Finding the pressure that gives In3Sb2N (Immm) its wanted density

This search asks at which pressure In3Sb2N (Immm) reaches a density of 8.02 g/cm³, within 0.03 g/cm³. SIESTA 5.4.2 with LDA supplies the values. Only the settings 0, 1.5, 3 and 4.5 GPa are available for a run, and the search stays within them.

At 1.5 GPa, the first calculation yields 7.68 g/cm³. So far the value is too low. We know that pressure raises the density. This points to 3 GPa as the next setting, and it yields 7.87 g/cm³. A linear estimate from the last two runs puts the target near 4.2 GPa. We run the nearest available setting, 4.5 GPa, and obtain 8.04 g/cm³. This meets the target of 8.02 g/cm³ within the tolerance, after three runs in total.